# Finding a target band gap within crystals of two elements

Which of 8 crystals of two elements has a band gap of 8.0 eV, within 0.1 eV? Candidates are calculated one by one with ωB97X in VASP. The crystal structures were relaxed beforehand with r2SCAN.

The mean atomic mass is already known for every candidate:

| candidate | mean atomic mass (u) |
|---|---|
| SnO2 (rutile) | 50.2 |
| BN (zinc blende) | 12.4 |
| SnS (Pnma) | 75.4 |
| GaN (wurtzite) | 41.9 |
| ZnS (zinc blende) | 48.7 |
| HgS (zinc blende) | 116.3 |
| GaAs (zinc blende) | 72.3 |
| TiS2 (Fd-3m) | 37.3 |

In earlier results on crystals of two elements, mean atomic masses and band gaps mostly move in opposite directions: a higher mean atomic mass, a smaller band gap. That guides the choice.

1. To begin, GaN was calculated. It gives 8.2 eV.
2. Too high. A crystal with a higher mean atomic mass comes next: ZnS, at 48.7 u. It gives 8.0 eV.

This is the crystal that was looked for.